Target: a lattice parameter c of 4.8870 Å ± 0.0100 Å for Ta2B (I4/mcm). Setting varied: share of B replaced by C. Method: PBEsol in the unnamed code. Runs are available only at 0, 25, 50, 75 and 100 %.

At 75 %, the starting point, the result is 4.9722 Å. Above target. A second point at 100 % is needed to see the direction and gives 5.0690 Å. A straight line through the last two runs reaches the target at about 53 %. The nearest available setting, 50 %, gives 4.9109 Å. Moving on in the same direction to 25 % gives 4.8838 Å. This meets the target of 4.8870 Å within the allowed deviation. No further runs are needed.